At which strain along [0001] under uniaxial stress does the density of Cr2Te3 (R-3) come to 7.43 g/cm³, within 0.01 g/cm³? We settle this by calculations with LDA in VASP. Calculations are available only at the following settings: 0, +1.2, +2.4 and +3.6 %.

The search opens with a run at +2.4 %, which gives 7.36 g/cm³. With the result too low, we can rely on a simple physical fact: stretching a crystal usually lowers its density. The setting that this suggests next is 0 %, and it gives 7.42 g/cm³. Since this agrees with 7.43 g/cm³ within the tolerance, the search is complete after two runs.